Using UPET 0.3.1 with PET-OMat-S, we search for the pressure that brings the lattice parameter a of Sb2TeS2 (I4/mmm) to 4.3357 Å within 0.0080 Å. Runs can be carried out only at 0, 2, 4 and 8 GPa, with no intermediate settings.

At 0 GPa, the initial calculation yields 4.5074 Å. 4 GPa is chosen next because the value is too high and pressure usually shortens the lattice parameters. This run gives 4.4153 Å.

A straight line through the last two runs reaches the target at about 7.5 GPa. The nearest available setting, 8 GPa, gives 4.3404 Å. No further adjustment is required, as this result meets the tolerance.